To find a Fermi velocity of 2.8 ×10⁵ m/s, within 0.1 ×10⁵ m/s, among 8 crystals of space group P4/mmm that contain cobalt, we evaluate the candidates one at a time with PBEsol in Quantum ESPRESSO. The table below collects the mean nearest-neighbour distance of every candidate, taken from earlier calculations.

```
candidate  mean nearest-neighbour distance (Å)
TiCo2Ir                                  2.571
Mn2FeCo                                  2.408
Ti2AlCo                                  2.662
CoPd                                     2.616
FeCo2Pt                                  2.564
Ta2CoCu                                  2.688
TiAlCo2                                  2.494
V2MnCo                                   2.453
```

The choice follows a trend from earlier results for crystals of space group P4/mmm that contain cobalt: those with a larger mean nearest-neighbour distance mostly have a higher Fermi velocity.

For the first candidate, FeCo2Pt, the calculation gives 3.3 ×10⁵ m/s. To bring the result down, the next candidate is TiAlCo2, whose mean nearest-neighbour distance of 2.494 Å is smaller. It gives 2.8 ×10⁵ m/s. This meets the target of 2.8 ×10⁵ m/s, so this crystal is the one sought.